Which of 14 crystals that contain aluminium has a shear modulus of 26.3 GPa, within a tolerance of 3.0 GPa? To answer this, the shear modulus of individual candidates is calculated in turn with SevenNet-0 in SevenNet. The following table lists the mean nearest-neighbour distance of the candidates, taken from earlier calculations.

```
candidate           mean nearest-neighbour distance (Å)
Al4AgPtRu2 (R-3m)                                2.5951
TaMnAlCo (F-43m)                                 2.5881
Al2Co (P-3m1)                                    2.4378
AlInCo2Cu2 (P3m1)                                2.5517
Al3Co2Ag (Cm)                                    2.4561
AlIn5P6 (Pm)                                     2.5102
ScAlGa2O6 (R3)                                   1.9368
Mn2ZnAl4Ni (Pmmm)                                2.6040
Al5CoCu3 (P2/m)                                  2.4055
Al5B3N8 (Pm)                                     1.6961
Al2Ga2Sb3As (Cm)                                 2.5860
CaLuAl4Ge4 (P2/m)                                2.6267
NbAlPb2O6 (P4/mmm)                               2.1081
YSc2Al2N5 (R3m)                                  2.1929
```

In selecting candidates, use is made of the observation, based on earlier results for crystals that contain aluminium, that a larger mean nearest-neighbour distance is mostly associated with a lower shear modulus.

Starting with ScAlGa2O6, the calculated shear modulus is 81.9 GPa. Since the result exceeds the target, the next candidate is chosen with a larger mean nearest-neighbour distance. This is AlIn5P6, with a mean nearest-neighbour distance of 2.5102 Å, and its calculation yields 28.7 GPa. The result matches the target of 26.3 GPa within the tolerance, so this crystal is identified as the one sought.